We want to find the biaxial strain in the (11-20) plane at which AlInO3 (R3c) has a band gap of 3.982 eV, give or take 0.007 eV. To do so, we run calculations with HSE06@PBE in GPAW 26.7.0. The crystal structures used here had been relaxed beforehand with a different method, PBEsol. The calculations can only be carried out at a fixed set of settings, namely -0.5, 0, +0.5 and +1 %.

A first calculation at 0 % yields 4.037 eV. The value is above the target, but from one run we cannot yet tell which way the setting should change. A second run at +1 % gives 3.970 eV. Since the runs at 0 % and +1 % bracket the target, we try +0.5 %, which lies between them, and get 4.005 eV. Two adjacent settings, +0.5 % and +1 %, produce results on opposite sides of 3.982 eV, but both are too far from it to count. The search therefore finds no suitable setting. The closest result belongs to +1 %, at 3.970 eV, and linear interpolation between the two puts the target near +0.83 %.

Taken together, the runs described above look like this, listed in the order they were performed.

\begin{tabular}{lr}
\hline
strain (\%) & band gap (eV) \\
\hline
0 & 4.037 \\
1 & 3.970 \\
0.5 & 4.005 \\
\hline
\end{tabular}